## Finding a target effective electron mass among crystals of space group P4/mmm

Among 14 crystals of space group P4/mmm, which one has an effective electron mass of 0.29 mₑ (within 0.02 mₑ)? We compute candidates singly with r2SCAN+rVV10 in VASP.

We start from the band gap of the candidates, which earlier calculations provide and the following table shows.

```
candidate   band gap (eV)
NaSn2BiO6             2.6
LaMgNO                0.6
LaScAl2O6             2.4
Ca2SO                 2.7
LaLuAl2O6             3.7
YMgNO                 1.5
Rb2CaH2Cl2            4.2
BaSrZr2O6             3.8
NaYSn2O6              2.5
NaScSn2O6             2.4
SrZr2PbO6             3.6
BaSrTi2O6             2.2
Na2CaH2Cl2            3.1
NaLaSn2O6             2.5
```

Earlier results on crystals of space group P4/mmm guide the search. In that group, crystals whose band gap is larger mostly have a larger effective electron mass. The first candidate is Rb2CaH2Cl2, and its effective electron mass comes out as 0.90 mₑ. The value lies above the target, so the next candidate has a smaller band gap: BaSrTi2O6 at 2.2 eV, giving 0.61 mₑ. Since the value is too high, we choose LaMgNO, with a smaller band gap of 0.6 eV, and obtain 0.25 mₑ. Since the value is too low, we choose YMgNO, with a larger band gap of 1.5 eV, and obtain 0.30 mₑ. That matches the target 0.29 mₑ within the tolerance, and the search stops at this crystal after four runs.